This search looks for the pressure that brings the mean nearest-neighbour distance of Ca4CI4 (I4/mmm) to 2.81 Å, to within 0.01 Å, using PBEsol in ABINIT. Runs are available at 0, 1.5, 3 and 4.5 GPa and at no other settings.

Starting at 0 GPa, the calculation returns 2.90 Å. It is known that pressure usually brings the atoms closer together. Since the value found so far is too high, the search shifts accordingly to 1.5 GPa, where the result is 2.86 Å. A straight line through the last two runs reaches the target at about 3.4 GPa. The nearest available setting is 3 GPa, which gives 2.84 Å. A linear estimate from the last two runs points to roughly 5.2 GPa, so the next run uses the nearest available setting, 4.5 GPa, and yields 2.81 Å. That falls inside the tolerance, which brings the search to a close.